The question is which of 11 crystals that contain vanadium has a formation energy of -2.3217 eV/atom, within 0.0900 eV/atom. The formation energy is calculated with PBE in the unnamed plane-wave code, one candidate at a time. For each candidate, the volume per atom is available from earlier calculations:

```json
[
  {"candidate": "V3WO8", "structure": "Cmmm", "volume per atom (Å³)": 10.5},
  {"candidate": "VWSi2", "structure": "Pmc2_1", "volume per atom (Å³)": 13.9},
  {"candidate": "V3Al3N8", "structure": "P-6", "volume per atom (Å³)": 12.7},
  {"candidate": "V2W", "structure": "cubic Laves", "volume per atom (Å³)": 14.3},
  {"candidate": "VZn2Ge", "structure": "P4/mmm", "volume per atom (Å³)": 14.5},
  {"candidate": "Li2VO3", "structure": "Cc", "volume per atom (Å³)": 8.5},
  {"candidate": "Na3VO4", "structure": "I-42m", "volume per atom (Å³)": 15.3},
  {"candidate": "V5Mn5Si6", "structure": "P31m", "volume per atom (Å³)": 12.5},
  {"candidate": "TaVW2", "structure": "P2/m", "volume per atom (Å³)": 15.9},
  {"candidate": "NbVSe4", "structure": "Pmma", "volume per atom (Å³)": 37.3},
  {"candidate": "Ti4Ta2NbVSi8", "structure": "Cmmm", "volume per atom (Å³)": 15.0}
]
```

To pick the next candidate, it helps that earlier results for crystals that contain vanadium show the formation energy mostly rising with the volume per atom: a larger volume per atom tends to mean a higher formation energy.

Starting with Na3VO4, the result is -2.1541 eV/atom.

To bring the value down, VWSi2 is next, as its volume per atom is smaller (13.9 Å³). The result is -0.2264 eV/atom.

Against expectation, VWSi2 lands further from the target, which shows that volume per atom isn't the only factor. To bring the value down, V3WO8 is next, as its volume per atom is smaller (10.5 Å³). The result is -2.2773 eV/atom.

It falls within the tolerance, so the crystal has been found.